# Determination of the strain along [100] under uniaxial stress required for a given volume per atom of ZrHfCo4Si4 (C2/m)

For ZrHfCo4Si4 (C2/m), the strain along [100] under uniaxial stress is sought at which the volume per atom equals 13.14 Å³ within a tolerance of 0.01 Å³. The calculations use PBEsol in GPAW. At settings other than -3, -2, -1 and 0 %, no runs could be done.

At -1 %, the first calculation yields 13.09 Å³.

It is known that stretching a crystal usually gives it more volume. With the current value too low, the search therefore moves to 0 %, where the result is 13.14 Å³. This result is close enough to the target of 13.14 Å³, so the search stops here, after two runs in total.